The question was which strain along [0001] under uniaxial stress brings the volume per atom of MnFe3 (R-3m) to 10.715 Å³, give or take 0.010 Å³. I answered it with PBEsol runs in VASP. Keep in mind that the settings are limited to -1.2, 0, +1.2 and +2.4 %.

The starting point was +1.2 %, which gave 10.786 Å³. The value is too high. From physics, stretching a crystal usually gives it more volume. So the next run uses 0 %. The result is 10.721 Å³. This lies within the tolerance of the target. The search took two runs.